## Matching a target ionisation energy in GeSe2 (I-42d) through the thickness of a film with (110) faces

To find the thickness of a film with (110) faces at which the ionisation energy of GeSe2 (I-42d) comes to 6.106 eV (within 0.003 eV), I ran PBE calculations in VASP. Settings other than 6.4, 8.6, 10.7 and 12.9 Å could not be run, so only those values are covered.

First try: 6.4 Å, which gives 5.853 eV.

With the first run at the end of the range already too low, the search could only move one way. Running 8.6 Å gave 6.105 eV.

With that, the target is met within tolerance and no further runs are needed.